The aim was to identify the strain along [1-100] under uniaxial stress at which FeCO3 (R-3c) has a density of 4.038 g/cm³, within 0.003 g/cm³. To this end, r2SCAN calculations were carried out with VASP 6.6.1. The search is limited to the values -3, -1.5, 0, +1.5 and +3 %, at which calculations can be performed.

The search was started at 0 %, where 4.014 g/cm³ was found. The value obtained so far was too low. Since stretching a crystal usually lowers its density, the search moved to -1.5 %, which gave 4.029 g/cm³. Linear estimation from the last two runs gives approximately -2.4 %. The calculation was therefore performed at -3 %, the nearest setting available, and gave 4.045 g/cm³. The search ends without a suitable setting. The target of 4.038 g/cm³ lies between the results for the neighbouring settings -3 % and -1.5 %, but neither of them is within the tolerance. The closest result, 4.045 g/cm³, is obtained with -3 %. Linear interpolation between the two results places the target at approximately -2.3 %.